Setting the minimum direct gap of WS2 (single layer) through the biaxial strain in its plane

We search for the biaxial strain in its plane that brings the minimum direct gap of WS2 (single layer) to 2.058 eV ± 0.030 eV. All runs use WC in Quantum ESPRESSO. Runs are possible only at -2, -1, 0, +1 and +2 %.

We start at 0 %. The result is 1.907 eV.
The value is too low, and the direction is not yet known. A run at +1 % gives 1.768 eV.
Drawing a straight line through the last two results gives about -1.1 %. At -1 %, the nearest setting, the result is 2.057 eV.
This is within the tolerance, so the search ends.